The question is which of the 10 crystals that contain silicon reaches a transverse speed of sound of 2.42 km/s within 0.07 km/s. Each candidate gets its own calculation with PET-OMat-S in UPET 0.3.1. For all candidates the mean atomic mass is known in advance.

\begin{tabular}{lrr}
\hline
candidate & structure & mean atomic mass (u) \\
\hline
Ru2W3Si10 & C2/m & 69.0 \\
Fe2Ni2Pd5Si & P4/mmm & 78.9 \\
SrZrSi2 & Amm2 & 58.8 \\
LaPt2Si & R-3m & 139.3 \\
Co7NiSi8 & R3 & 43.5 \\
VWSi4 & Cmmm & 57.9 \\
Si5Sn & P3m1 & 43.2 \\
Si7Ge5 & Cm & 46.6 \\
NiIrSi2 & Pmm2 & 76.8 \\
Mn4Fe7RhSi4 & P-43m & 51.6 \\
\hline
\end{tabular}

Among crystals that contain silicon, those with a higher mean atomic mass mostly have a lower transverse speed of sound. Earlier results show this. The search uses it. The first candidate is Ru2W3Si10. Its transverse speed of sound comes out at 3.80 km/s. The value is too high. So the next pick is LaPt2Si, whose mean atomic mass is higher, at 139.3 u. It gives 1.67 km/s. The value is too low. So the next pick is Fe2Ni2Pd5Si, whose mean atomic mass is lower, at 78.9 u. It gives 2.41 km/s. Its value meets the target of 2.42 km/s. This is the crystal that was looked for.